### Tuning the mean nearest-neighbour distance of GaAs (wurtzite) by share of As replaced by Sb

Which share of As replaced by Sb brings the mean nearest-neighbour distance of GaAs (wurtzite) to 2.5005 Å, within 0.0070 Å? r2SCAN calculations in the unnamed code are made at several settings to find out. Runs are available only at 0, 25, 50, 75 and 100 %.

A first calculation at 75 % yields 2.5620 Å. With the result too high and only one run so far, a second is made at 100 %: 2.6518 Å. A linear estimate from the last two results puts the target near 58 %. The closest setting is 50 %, which gives 2.5144 Å.

Continuing in the same direction, the next run at 0 % gives 2.4509 Å. The target lies between the results at 0 % and 50 %, so the next run is at 25 %. It gives 2.4797 Å. Settings 25 % and 50 % are neighbours, and the target of 2.5005 Å lies between their results. Neither result falls within the tolerance. The closest is 50 %, with 2.5144 Å. A linear interpolation between the two reaches the target at about 40 %.